This section searches 12 crystals that contain iodine for a minimum direct gap of 2.0 eV, with a tolerance of 0.1 eV. We compute the minimum direct gap of one candidate after another with rev-vdW-DF2 in CP2K.

The starting point is the formation energy of each candidate, which earlier calculations supply as follows.

```
candidate	structure	formation energy (eV/atom)
Hg2IBr	I4mm	-0.499
Hg2ICl	I4mm	-0.528
Rb2Sr2I3Cl3	Pmmm	-2.134
Ag2PbBiI	P3m1	-0.054
K3BaSe2I	P4/mmm	-1.428
PbI2	P3m1	-1.019
HgAsI2N	Amm2	0.161
BiI3	P-31m	-0.802
YI3	P-31m	-1.781
HgSbI2N	Amm2	0.274
Ag2PbAsI	P3m1	-0.167
Hg2IF	I4mm	-0.738
```

The choice of the next candidate follows a trend seen in earlier results for crystals that contain iodine: a higher formation energy mostly comes with a smaller minimum direct gap. The search starts with Ag2PbAsI. Its minimum direct gap is 0.8 eV. This result is too low, so we turn to a crystal with a lower formation energy: PbI2, whose formation energy is -1.019 eV/atom. It gives 2.2 eV. Drawing a straight line through the two latest results, we expect the target at a formation energy of roughly -0.897 eV/atom. BiI3, with -0.802 eV/atom, lies nearest among the rest. It yields 2.2 eV. This result is too high, so we turn to a crystal with a higher formation energy: Hg2IF, whose formation energy is -0.738 eV/atom. It gives 2.4 eV. Against the rule of thumb, the result for Hg2IF moves away from the target. The formation energy is thus only part of the picture, and we go on. Since the result exceeds the target, the next candidate has a higher formation energy. We take Hg2IBr (-0.499 eV/atom) and find 1.9 eV. This crystal matches the target 2.0 eV and ends the search after five runs.